Search of crystals of space group Imm2 for a given minimum direct gap

Which of 11 crystals of space group Imm2 has a minimum direct gap of 2.91 eV, within 0.10 eV? Candidates are calculated one by one with revTPSS in VASP 6.6.1. These calculations start from structures relaxed with r2SCAN.

Known mean atomic mass for each candidate:

```
candidate   mean atomic mass (u)
ZnCd2Te3                     112
Zn2SiH2O5                     24
Ga5P4N                        49
AlGa4Sb5                      91
NaLaZr2O6                     44
Cd2HgTe3                     135
AlGa2SbAs2                    73
AlIn2Sb2As                    96
MgCd2Te3                     105
Al2GaAs2P                     51
Cd2SiH2O5                     33
```

The choice follows a trend seen before in crystals of space group Imm2. A higher mean atomic mass there mostly means a smaller minimum direct gap.

1. Run 1, Al2GaAs2P: 1.74 eV.
2. This lies below the target. A crystal with a lower mean atomic mass is tried next: Zn2SiH2O5, at 24 u. The result is 3.63 eV.
3. Linear estimate: mean atomic mass near 34 u. Cd2SiH2O5, at 33 u, is nearest among those left and gives 2.59 eV.

Search closed without a match. From the results so far and the selection rule, the wanted crystal should have a mean atomic mass between 24 u and 33 u, but none of the untried candidates falls in that range. Closest result: 2.59 eV for Cd2SiH2O5.